We look among 16 crystals that contain cadmium for a Debye temperature of 234 K within 7 K, calculating one candidate after another with PET-OMAD-S in UPET 0.3.1. The table gives the known mean atomic mass for every candidate.

| candidate | structure | mean atomic mass (u) |
|---|---|---|
| MgCd3Te2S2 | R3m | 85.1 |
| Li2CdGe2Sn | R3m | 65.0 |
| ZnCd3P8 | C222 | 54.2 |
| Cd2PdPt | C2/m | 131.6 |
| CdAu3 | Cu3Au type | 175.8 |
| CdPbSe2 | Cm | 119.4 |
| BaCd2P2 | P-3m1 | 84.8 |
| GaIn3Cd2O8 | R-3m | 54.8 |
| In2CdTe4 | I-4 | 121.8 |
| ZnBeCdTe3 | Cc | 94.9 |
| ZnCd3S4 | P-4m2 | 66.4 |
| Ca3CdO4 | Pm-3m | 37.1 |
| Cd4SeS3 | Cm | 78.1 |
| CdSnF6 | R-3 | 43.1 |
| Mg3CdTe4 | Cm | 87.0 |
| Zr4AlCd | P-6m2 | 84.0 |

For crystals that contain cadmium, earlier results link a higher mean atomic mass mostly to a lower Debye temperature. The next candidate is picked accordingly.

The first run, for Cd4SeS3, gives 203 K. The result is too low. ZnCd3S4, with the lower mean atomic mass of 66.4 u, follows and gives 241 K. This is the crystal sought. The search took two runs.